Take CdCu2SnTe4 (I-42m). Which pressure gives it a lattice parameter c of 12.252 Å, to within 0.008 Å? We'll find out by running PBEsol in VASP. Runs are possible at 0, 0.5, 1 and 1.5 GPa. That's the full list.

Start with 0 GPa. It comes out at 12.277 Å. Right now we are too high. Here is the physics: pressure usually shortens the lattice parameters. That points to 0.5 GPa. The result is 12.239 Å. So the search ends without a match. The target is 12.252 Å. It sits between 0 GPa and 0.5 GPa. There is no setting between those two. The best we have is 0.5 GPa, which gives 12.239 Å. A linear estimate puts the target at about 0.33 GPa.